The goal is to find the share of N replaced by As that gives AlN (wurtzite) a lattice parameter c of 5.464 Å, within 0.090 Å. Calculations with SG4 in VASP are used for this. Runs are possible only at the following settings: 0, 16.7, 50, 83.3 and 100 %.

The first run, at 100 %, gives 6.570 Å.

A value above the target at the end of the range leaves only one direction open. The run with 50 % comes next and gives 5.646 Å.

The direction of the last step was correct. It was just too small. A run further on, at 16.7 %, gives 5.190 Å.

The settings 16.7 % and 50 % are neighbours. The target of 5.464 Å lies between their results. Neither result is within the tolerance. The closest one is 50 %, with 5.646 Å. A straight line between the two results reaches the target at about 37 %.